Runs with LDA in VASP 6.6.1 determine the biaxial strain in the (100) plane at which Cs2GeSnBr6 (P4/m) has a minimum direct gap of 0.238 eV, within 0.004 eV. The geometries rest on a prior relaxation with PBEsol, a different method from the one used for the values. Only the settings 0, +0.8, +1.6 and +2.4 % are available for this search.

At 0 %, the first calculation gives 0.216 eV.

The opening run takes the outermost setting and falls short of the target. No setting lies further out, so the next candidate is +0.8 %. It gives 0.240 eV. This result is close enough to 0.238 eV, and the search ends after two runs.